Finding the biaxial strain in the (001) plane that gives ScBN2 (Cm) a chosen band gap

For ScBN2 (Cm), the band gap should reach 1.188 eV, within 0.020 eV. The biaxial strain in the (001) plane needed is found with PBE in VASP 6.6.1. The choice is limited to -2, -1, 0, +1 and +2 %, since runs are possible only there.

The first result, at 0 %, is 1.029 eV. A second run is needed to find the direction, as the value is too low. At -1 % it gives 0.937 eV. The last two runs, joined by a straight line, point to about +1.7 %. At +2 %, the nearest available setting, the value is 1.176 eV. This meets the target of 1.188 eV within the tolerance after three runs.